Task: search 12 crystals that contain sulfur for a density of states near the Fermi level of 0.483 states/eV per atom within 0.020 states/eV per atom, running LDA in CP2K for one candidate at a time.

From earlier calculations, the candidates have the following values of mean nearest-neighbour distance.

```
candidate   structure  mean nearest-neighbour distance (Å)
MoS2        CdI2 type                                2.400
GaHgSeS           R3m                                2.473
GeTe3S             Cm                                2.678
Mg3S2             R32                                2.556
CuS            P6_3mc                                2.203
Sn2CS2         I4/mmm                                2.354
Zn5TeS4          R-3m                                2.497
Fe2SeS           P4mm                                2.160
InGeSbS4        I-4m2                                2.556
V2SeS            C2/m                                2.340
Sn2TeSe2S        P3m1                                2.752
Cu4HgSe2S3         Cm                                2.257
```

Use the trend found earlier for crystals that contain sulfur: a larger mean nearest-neighbour distance mostly means a lower density of states near the Fermi level.

Candidate 1 is Sn2TeSe2S, which gives 0.458 states/eV per atom. Too low, so the next pick has a smaller mean nearest-neighbour distance: GeTe3S, 2.678 Å, giving 0.309 states/eV per atom. GeTe3S goes the wrong way, contrary to the rule of thumb. So mean nearest-neighbour distance is not the whole story. We go on. Since the value is too low, Mg3S2 follows, its mean nearest-neighbour distance being smaller at 2.556 Å. It yields 0.486 states/eV per atom. The search ends here: this crystal is the one sought, after three runs.